The question is which shear strain between [11-20] and [0001] gives BN (wurtzite) an isotopically pure lattice thermal conductivity at 300 K of 1303.7 W/(m K), with a tolerance of 2.0 W/(m K). Runs with PBEsol in VASP settle it. The setting must come from the list 0, +0.75, +1.5 and +2.25 %, as these are the only values at which a run is possible.

A first calculation at 0 % returns 1342.8 W/(m K). With the first run at the outermost setting and its value too high, all remaining settings lie on a single side. The calculation therefore continues with +0.75 %, which yields 1323.1 W/(m K). From a linear estimate through the last two points, the target lies at about +1.49 %. At +1.5 %, the closest available setting, the calculation gives 1318.0 W/(m K).

The last step goes the right way but not far enough, so we move on to +2.25 %. It gives 1303.6 W/(m K). This meets the target 1303.7 W/(m K) within the tolerance and ends the search after four runs. The runs, interpolated, give 1303.7 W/(m K) exactly at about +2.245 %.